**ScGe2SbTe5 (P3m1): choosing the pressure to reach a target volume per atom**

The question here is at which pressure the volume per atom of ScGe2SbTe5 (P3m1) reaches 29.2 Å³, within 0.1 Å³. We answer it with rev-vdW-DF2 calculations in VASP. Keep in mind that calculations can be run only at 0, 0.5, 1 and 2 GPa, so the answer has to be one of these settings.

At 1 GPa, the first calculation gives 28.5 Å³. The result so far is too low, and pressure lowers the volume per atom. On that basis the search continues with 0 GPa, which returns 29.2 Å³. This meets the target of 29.2 Å³ within the tolerance, so no further runs are needed.